**Matching a target effective electron mass across crystals of four elements**

Which of 10 crystals of four elements reaches an effective electron mass of 0.82 mₑ, within 0.09 mₑ? We answer this with PBE in Quantum ESPRESSO, calculating one candidate at a time.

The table below shows the band gap of each candidate, as found in earlier calculations.

```
candidate           band gap (eV)
MgCd3SeS3 (R3m)             0.948
KSrIn3P4 (P-43m)            0.316
Sc2TaNbO8 (C2)              3.330
BaZrAl2O6 (R32)             3.054
Ba2TiPbO6 (P4mm)            0.857
K2Zn3P2Br2 (Ima2)           2.159
Rb2BaZnF6 (P4/mmm)          4.073
AlGaSbAs (Cm)               0.341
Sc2HfPbO6 (Pmn2_1)          3.183
Hf2NiPtSn2 (R3m)            0.555
```

The search draws on a trend from earlier results: crystals of four elements with a larger band gap mostly have a larger effective electron mass.

For K2Zn3P2Br2, the first candidate, the calculation yields 0.28 mₑ. Too low, so we choose BaZrAl2O6, whose band gap is larger at 3.054 eV. Its result is 0.88 mₑ. That matches the target of 0.82 mₑ within the tolerance, and the search ends after two runs.